Which biaxial strain in the (0001) plane gives In2O3 (R-3c) a minimum direct gap of 1.206 eV? A deviation of up to 0.008 eV is accepted. The minimum direct gap is calculated with PBEsol in GPAW. Runs are possible only at -2, -1, 0, +1 and +2 %.

Start at +1 %. This gives 1.137 eV. This is too low. With a single run the direction is unknown, so we test 0 % and get 1.190 eV. The value is still short of the target, though moving the right way. The next run, at −2 %, gives 1.257 eV. The target lies between the results at −2 % and 0 %. So we try −1 %, between them. It gives 1.230 eV. Between −1 % and 0 % there is no further setting to try. Their results enclose 1.206 eV but lie outside the tolerance. 0 % comes closest, with 1.190 eV. Interpolating gives roughly −0.4 %.